Matching a target density within crystals that contain oxygen

We are looking for a crystal among 17 crystals that contain oxygen with a density of 6.6 g/cm³, give or take 0.2 g/cm³. Each candidate is calculated in turn with BEEF-vdW in VASP. Known mean atomic mass of the candidates:

| candidate | mean atomic mass (u) |
|---|---|
| Ga4CN2O (I-42m) | 42 |
| Sr2Sb2S3O2 (C2/m) | 61 |
| TaV3O10 (P1) | 35 |
| Ca2SiO4 (I4/mmm) | 25 |
| Sb2SeO2 (I4/mmm) | 71 |
| YGaO3 (cubic perovskite) | 41 |
| TiZnO3 (R3c) | 32 |
| HfO2 (P2_1/c) | 70 |
| SnO2 (I-42d) | 50 |
| Cu2O (Pn-3m) | 48 |
| BaSrO4 (Cmmm) | 48 |
| CaPd4O8 (R-3m) | 46 |
| HfO2 (P4_2/nmc) | 70 |
| TiZn2GeO6 (R3) | 35 |
| Bi2SO2 (Pnnm) | 96 |
| ScTaSn2O6 (Fm-3m) | 56 |
| Sr2SiGeO6 (Pmma) | 37 |

For crystals that contain oxygen, earlier results suggest that the mean atomic mass and the density tend to rise together: a higher mean atomic mass mostly means a higher density. That guides which candidate to try.

The first candidate, TaV3O10, gives 5.2 g/cm³.

Too low, so the next candidate should have a higher mean atomic mass. We take BaSrO4 (48 u) and get 4.9 g/cm³.

BaSrO4 does not follow the rule of thumb: its result moved away from the target. So the mean atomic mass is not everything, and we continue. To bring the value up, we choose a crystal with a higher mean atomic mass, namely Sr2Sb2S3O2 (61 u). The result is 4.4 g/cm³.

For Sr2Sb2S3O2, the value went the wrong way despite the rule of thumb. Clearly the mean atomic mass does not tell the whole story, but we keep going. Since that falls short, we go for a higher mean atomic mass. Sb2SeO2, with a mean atomic mass of 71 u, gives 6.7 g/cm³.

This is close enough to the target of 6.6 g/cm³, so the search ends with this crystal after four runs.